**Search for the strain along [100] under uniaxial stress that gives HfGeO4 (I4_1/a) a target density**

The search concerns HfGeO4 (I4_1/a): which strain along [100] under uniaxial stress gives a density of 8.243 g/cm³, within 0.008 g/cm³? It is carried out with PET-OMat-S in UPET. The available settings are limited to -1.2, 0, +1.2 and +2.4 %.

At 0 %, the first result is 8.268 g/cm³. The value so far is too high. Since stretching a crystal usually lowers its density, +1.2 % was run next. It gave 8.230 g/cm³. 0 % and +1.2 % are neighbouring settings. The target of 8.243 g/cm³ lies between their results, but neither is within the tolerance. The closest is +1.2 %, with 8.230 g/cm³. Linear interpolation between the two results puts the target at about +0.8 %.